Which share of Be replaced by Mn gives BeSe (zinc blende) the wanted Young's modulus

I looked for the share of Be replaced by Mn that gives BeSe (zinc blende) a Young's modulus of 37.8 GPa, allowing 5.0 GPa either way. The calculations use r2SCAN in VASP. The available runs cover 0, 25, 50, 75 and 100 % and nothing in between.

Starting at 75 %, I obtain 61.5 GPa. Since the result is too high and one point gives no direction, I add a run at 25 %. It gives 97.1 GPa. The last step went the wrong way, so I try 100 %, on the other side. It gives 39.6 GPa. This lies close enough to the target of 37.8 GPa, and I stopped after three runs.